Calculations with PBEsol, carried out in VASP, were used to determine the biaxial strain in the (001) plane at which the in-plane stress of CsSnI2Br (P4/mmm) equals -0.400 GPa within 0.070 GPa. The search is restricted to the computed settings, namely -1.5, -0.75, +0.75 and +1.5 %.

The first run, at +1.5 %, gives 0.671 GPa.

As more stretching needs more tensile stress, and the value obtained so far was too high, the search continued with -0.75 %. The result was -0.390 GPa.

This value lies within the tolerance of the target, and the search stops after two runs.